The search covers 11 point defects in crystals that contain silicon. The target is a maximum gap near the Fermi level of 4.37 eV with a tolerance of 0.10 eV, and each candidate is calculated singly with PBE in Quantum ESPRESSO.

For each candidate, earlier calculations provide the change in volume per atom. They are summarised below.

```json
[
  {"candidate": "Hf2SiSnO8", "crystal structure": "I-4m2", "defect": "Ga-doped, cell of 48 atoms", "change in volume (%)": 1.38},
  {"candidate": "Si3GeO8", "crystal structure": "Pmmm", "defect": "4.17% Cl", "change in volume (%)": 6.29},
  {"candidate": "ZrHfSi2O8", "crystal structure": "I-4m2", "defect": "In-doped, cell of 48 atoms", "change in volume (%)": 3.03},
  {"candidate": "TiSiO4", "crystal structure": "Pnc2", "defect": "V-doped, cell of 24 atoms", "change in volume (%)": -0.62},
  {"candidate": "Si5Ge", "crystal structure": "P3m1", "defect": "As-doped, cell of 36 atoms", "change in volume (%)": 0.26},
  {"candidate": "TiSiN2O", "crystal structure": "Cm", "defect": "16.7% F", "change in volume (%)": 0.08},
  {"candidate": "SiC", "crystal structure": "R3m", "defect": "14.3% N", "change in volume (%)": -1.08},
  {"candidate": "Hf3Si3N8", "crystal structure": "R3", "defect": "C-doped, cell of 28 atoms", "change in volume (%)": -0.10},
  {"candidate": "HfSi2N4", "crystal structure": "Cc", "defect": "12.5% O", "change in volume (%)": 1.20},
  {"candidate": "SiGeO4", "crystal structure": "I-4", "defect": "Ga-doped, cell of 30 atoms", "change in volume (%)": 2.34},
  {"candidate": "SiS2", "crystal structure": "I-42d", "defect": "25% As", "change in volume (%)": 2.09}
]
```

Among point defects in crystals that contain silicon, the change in volume per atom and the maximum gap near the Fermi level mostly rise together, according to earlier results. The search uses this relation.

The calculation begins with V-doped TiSiO4 and yields 1.25 eV. Since the result is too low, a candidate with a larger change in volume per atom is chosen. In-doped ZrHfSi2O8 has a change in volume per atom of 3.03 % and gives 4.40 eV. This crystal is therefore the one sought, and the search ends.